## Finding the pressure at which TiO2 (P4_2/nmc) reaches a target lattice parameter a

For TiO2 (P4_2/nmc), we searched for the pressure yielding a lattice parameter a of 3.331 Å within 0.003 Å, with each run calculated at the PBEsol+U level in Quantum ESPRESSO. Runs can be carried out only at 0, 4, 8 and 16 GPa, with no intermediate settings.

The search starts at 0 GPa with a result of 3.389 Å. So far the value is too high. It is known that pressure usually shortens the lattice parameters, and the search therefore continues with 8 GPa, for which we obtain 3.358 Å. The linear estimate based on the last two runs is about 15.0 GPa, and the closest setting that can be used, 16 GPa, gives 3.331 Å. This agrees with the target of 3.331 Å within the tolerance, and the search therefore ends here.